Picking one of the crystals of space group Cm by its formation energy

The task was to find a crystal with a formation energy of -0.6401 eV/atom, within 0.1000 eV/atom, among 11 crystals of space group Cm. Calculations used PBE in VASP, one crystal after another.

Earlier work had computed the mean nearest-neighbour distance for all candidates. The values follow.

| candidate | mean nearest-neighbour distance (Å) |
|---|---|
| ScAlO3 | 1.88 |
| K8Ag2Au2BiSb3 | 3.16 |
| HfSi5Ge6 | 2.44 |
| MgSn4Te2Se3 | 2.89 |
| Ce2CdPt2Pb | 2.84 |
| Ti4SN4O | 1.92 |
| B8PN7 | 1.59 |
| LuScTa2O8 | 1.96 |
| HfIn2GeO7 | 1.90 |
| GaIn5Sb5As | 2.77 |
| ZrTaNbN3 | 2.20 |

The choice followed earlier results for crystals of space group Cm. In these, the formation energy was mostly higher where the mean nearest-neighbour distance was larger.

The first candidate was ScAlO3. Its formation energy came out as -3.1447 eV/atom.

Below the target. A crystal with a larger mean nearest-neighbour distance was needed. We took K8Ag2Au2BiSb3 (3.16 Å), which gave -0.4494 eV/atom.

A straight line through the last two results put the target at a mean nearest-neighbour distance of about 3.07 Å. Of the crystals left, MgSn4Te2Se3 came nearest, with 2.89 Å. It gave -0.4768 eV/atom.

The result was above the target. We chose Ce2CdPt2Pb, whose mean nearest-neighbour distance was smaller at 2.84 Å. It gave -0.6977 eV/atom.

This crystal met the target of -0.6401 eV/atom. The search ended.